# Searching among crystals that contain lanthanum for a chosen band gap

In this example we have 8 crystals that contain lanthanum and want to find one whose band gap is 1.281 eV, within 0.100 eV. The band gap is calculated for one candidate at a time, using LDA in FLEUR. Before these calculations, the crystal structures had already been relaxed with a different method, PBE. To guide the search, we use the mean atomic mass, which is already known for every candidate and is listed in the following table.

| candidate | mean atomic mass (u) |
|---|---|
| LaPb2PS6 (C2/m) | 77.66 |
| LiLaNi (P-62m) | 68.18 |
| LaNbO4 (P-4m2) | 49.30 |
| LaAl3Ag (I4mm) | 65.55 |
| LaYAl2O6 (P4/mmm) | 37.78 |
| KLaMgTeO6 (F-43m) | 42.59 |
| LaZnNi (P-62m) | 87.66 |
| LaAlO3 (I4/mcm) | 42.78 |

Earlier results for crystals that contain lanthanum show that those with a higher mean atomic mass mostly have a smaller band gap, and we can use this to guide our choice.

For KLaMgTeO6, the first candidate, the result is 2.116 eV. Since the result is too high, the next candidate should have a higher mean atomic mass. LaNbO4, at 49.30 u, gives 1.296 eV. With this result we have found the crystal we were after, and no further calculations are needed. In total, the search for 1.281 eV took two runs.